### Finding the pressure that gives Li2TaNbO6 (R3) a chosen band gap

At which pressure does the band gap of Li2TaNbO6 (R3) reach 4.02 eV, within 0.01 eV? Calculations with r2SCAN in VASP 6.6.1 answer this. The crystal structures had been relaxed with PBEsol before these calculations. Calculations can be run only at the settings 0, 1.5, 3, 4.5 and 6 GPa, so the answer has to be taken from among these values.

The result of the first run, at 0 GPa, is 3.96 eV.

A result below the target from the first run, made at an extreme setting, leaves only one side of the range to explore. The search therefore moves to 1.5 GPa, where the value is 3.99 eV.

A straight line through the last two runs reaches the target at about 3.0 GPa. The nearest available setting is 3 GPa, which gives 4.02 eV.

Since this falls within the tolerance, the search is complete after three runs.

Below, the same runs are summarized in a single table, ordered as they were carried out.

| pressure (GPa) | band gap (eV) |
|---|---|
| 0 | 3.96 |
| 1.5 | 3.99 |
| 3 | 4.02 |